Using HSE06+D3 in VASP, we search for the strain along [0001] under uniaxial stress at which the density of MoSe2 (R3m) equals 6.860 g/cm³ to within 0.010 g/cm³. We should keep in mind that runs are possible only at -2, -1, 0, +1 and +2 %.

Our first run is made at -2 % and returns 7.108 g/cm³. To correct a value that is too high, we use the fact that stretching a crystal usually lowers its density. It points to 0 % as the next setting, for which we find 6.977 g/cm³. A linear estimate from the last two runs places the target near +1.8 %. The nearest setting we can use is +2 %, and there the calculation gives 6.853 g/cm³. Since this is within the tolerance of the target, the search ends at this point.